# The band gap of crystals that contain zinc and the selection of a candidate

To find which of 10 crystals that contain zinc reaches a band gap of 4.232 eV within 0.100 eV, the candidates are calculated one by one with HSE06 in VASP. Prior to the calculations reported here, each structure was relaxed with PBE.

The mean atomic mass is already known for every candidate and is listed below.

```
candidate     structure  mean atomic mass (u)
MgZn2O3            P3m1                  33.8
Zn2CdHgS4          P3m1                  71.5
Mg3ZnO4          P4/mmm                  25.3
Mg3ZnSe4           Cmmm                  56.8
ZnCd3Hg2Se5S       P3m1                 102.6
ZnCuS2           Pmc2_1                  48.3
Zn4SO3            P-43m                  42.7
ZnCdSe2            P3m1                  83.9
Zn3Hg5SeS7         P3m1                  93.9
ZnIn2Se4          I-42m                  87.3
```

For crystals that contain zinc, earlier results indicate that a higher mean atomic mass usually comes with a smaller band gap. The search uses this as a guide. The first candidate is ZnCdSe2, with a band gap of 1.647 eV. To bring the value up, the next candidate is Mg3ZnO4, whose mean atomic mass is lower at 25.3 u. The result is 4.251 eV. Since the result is close enough to the target of 4.232 eV, this is the crystal sought, found after two runs.